# Tuning the lattice parameter c of HfTi2TaSi4 (Pmm2) by pressure

The aim is to find the pressure at which the lattice parameter c of HfTi2TaSi4 (Pmm2) reaches 4.45 Å, within 0.01 Å. This is determined with PBE calculations in GPAW 26.7.0. Runs are available at 0, 3, 6 and 9 GPa and at no intermediate or further settings.

A first run at 0 GPa results in 4.61 Å. It is known that pressure usually shortens the lattice parameters. With the current value too high, this points to 6 GPa as the next setting. The run gave 4.46 Å. The result is within the tolerance, which ends the search. In total, two runs were needed.